Using WC in FLEUR, we searched for the biaxial strain in the (001) plane at which the Fermi velocity of TaC (rock salt) came to 9.806 ×10⁵ m/s, within 0.020 ×10⁵ m/s. Before these calculations, all structures had been relaxed with r2SCAN. For this question, the available settings were -1.6, -0.8, 0, +0.8 and +1.6 %, and each run used one of these values.

At 0 %, the first calculation gave 9.629 ×10⁵ m/s.
The value was below the target. Since one run could not show the direction, a second run was made at +1.6 %, which gave 9.383 ×10⁵ m/s.
A straight line through the last two runs reached the target at about -1.15 %. The nearest available setting was -0.8 %, which gave 9.709 ×10⁵ m/s.
From a straight line through the two most recent runs, the target lay at about -1.51 %. The next run was made at -1.6 %, the nearest available setting, and gave 9.796 ×10⁵ m/s.
This met the target of 9.806 ×10⁵ m/s within the tolerance, so the search was complete.

Every calculation mentioned so far is shown in the table below, listed in the order in which it was run.

```
strain (%)  mean Fermi velocity (×10⁵ m/s)
0                                    9.629
1.6                                  9.383
-0.8                                 9.709
-1.6                                 9.796
```